We want to find the biaxial strain in the (001) plane at which Ba2HfTe4 (I4/mmm) has a density of 5.978 g/cm³, to within 0.010 g/cm³, using PBEsol in VASP 6.6.1. Only the settings 0, +0.8, +1.6 and +2.4 % are available for runs, so the search is limited to these.

The first run, at 0 %, gives 6.185 g/cm³. Our current value is too high. Physics points the way here: stretching a crystal usually lowers its density. Following that, we moved to +1.6 % and obtained 6.046 g/cm³. A straight line through the last two runs reaches the target at about +2.38 %. The nearest available setting is +2.4 %, and it gives 5.979 g/cm³. This lies within the tolerance of the target, so the search ends here, after three runs.